Question: which biaxial strain in the (0001) plane brings the volume per atom of LiAg2BrCl2 (P3m1) to 20.733 Å³, within 0.040 Å³? We use PET-MAD-S 1.6+D3(BJ) calculations in UPET to find out. The available settings are -1.5, 0, +1.5 and +3 %. No other values can be used.

Run 1 is at 0 %. We get 20.507 Å³. The value so far is too low. Since stretching a crystal usually gives it more volume, we move to +1.5 %. It gives 20.759 Å³.

That meets the target of 20.733 Å³. No more runs are needed. By interpolation between the runs, the value 20.733 Å³ lies at about +1.35 %.